Among 9 crystals that contain zinc, a crystal is sought whose effective hole mass equals 0.13 mₑ to within 0.03 mₑ. Candidates are calculated one after the other with PBEsol in VASP 6.6.1. The table below gives, for each candidate, the band gap from earlier calculations.

| candidate | structure | band gap (eV) |
|---|---|---|
| Mg2Zn5O7 | Cm | 1.2 |
| MgZnCd2Se4 | I-4 | 1.1 |
| Zn3TeS2 | R3 | 1.0 |
| CaZn5O6 | R3 | 1.1 |
| ZnHgS2 | P-4m2 | 0.5 |
| Zn3Cd3Te4Se2 | Pm | 0.3 |
| ZnAl3GaCdO8 | R3m | 2.8 |
| CaZnS2 | Pmmn | 2.1 |
| Na2Zn2O3 | P4_32_12 | 1.3 |

The choice is guided by earlier results for crystals that contain zinc, in which those with a larger band gap mostly also have a larger effective hole mass.

A first calculation for CaZnS2 yields 0.47 mₑ.

With the value too high, Mg2Zn5O7 is chosen next for its smaller band gap of 1.2 eV. Its result is 0.62 mₑ.

The result for Mg2Zn5O7 moved away from the target, contrary to the rule of thumb, so the band gap is evidently not the only factor. The search continues. With the value too high, Zn3Cd3Te4Se2 is chosen next for its smaller band gap of 0.3 eV. Its result is 0.14 mₑ.

This crystal is therefore the one sought, and the search ends.